### Search over strain along [111] under uniaxial stress for a target transverse strain of MgTe (rock salt)

The question is which strain along [111] under uniaxial stress brings the transverse strain of MgTe (rock salt) to -0.301 % within 0.060 %. It is answered by runs with PET-OMAD-S+D3(BJ) in UPET. The available settings are limited to -2, -1, +1 and +2 %.

The first run is at +2 % and gives -0.527 %.

So far the value is too low. It is known that a crystal that is stretched in one direction usually shrinks across it. This points to +1 % as the next setting. The result is -0.275 %.

This is within the tolerance of the target. The search ends with two runs in total.